Finding the strain along [010] under uniaxial stress at which Li2TaNbO6 (C2) reaches the wanted effective electron mass

At which strain along [010] under uniaxial stress does the effective electron mass of Li2TaNbO6 (C2) come to 1.88 mₑ, within 0.03 mₑ? We answer this with PBE calculations in CP2K. The crystal structures were relaxed beforehand with PBEsol. At present, runs can be done only at -2, -1, 0, +1 and +2 %.

Starting at 0 % gives 1.71 mₑ. The value is too low, but a single run cannot tell which way to move. At +2 % we get 2.05 mₑ. A straight line through the last two runs reaches the target at about +1.0 %. The nearest available setting, +1 %, gives 1.86 mₑ. This is within tolerance of the target, so the search ends.